I went looking among 14 crystals that contain tantalum for one with a longitudinal speed of sound of 7.693 km/s (tolerance 0.100 km/s), running the unnamed code with r2SCAN on one candidate after another.

Here is the volume per atom for each candidate, taken from earlier calculations:

```
candidate    structure  volume per atom (Å³)
TaNb3N4          P-6m2                  10.6
TaNbMo2           Cmmm                  16.7
TaNbN2            Imm2                  10.8
Hf3TaSiC          Aem2                  16.0
TaWC              P3m1                  13.1
TaNb2      cubic Laves                  18.5
TaVN            P4/nmm                  11.5
Ta2SeSN2          P4mm                  13.4
TaNbMoP3          P3m1                  15.4
TaNb2C3          P-3m1                  11.2
LuYTa2O8            C2                  12.0
TaNbW2Si8          P-1                  14.0
K2TaVO6          Fm-3m                  11.8
TaAg4             I4/m                  17.1
```

The choice was guided by earlier results on crystals that contain tantalum: those with a larger volume per atom mostly have a lower longitudinal speed of sound.

1. I began with TaNbMoP3 and found a longitudinal speed of sound of 6.809 km/s.
2. Too low. Next I took Ta2SeSN2, whose volume per atom is smaller (13.4 Å³), and got 5.311 km/s.
3. This didn't follow the rule: Ta2SeSN2 took me further from the target. Evidently volume per atom doesn't decide everything, so I continued. As the last result was too low, the search moved to a smaller volume per atom and took TaNb3N4 (10.6 Å³), giving 7.919 km/s.
4. Following a straight line through the last two results, the target lies at a volume per atom of about 10.8 Å³. The nearest crystal left is TaNbN2 (10.8 Å³), and its result was 7.703 km/s.

The calculation for TaNbN2 gives 7.703 km/s, which meets the target. That was after four runs.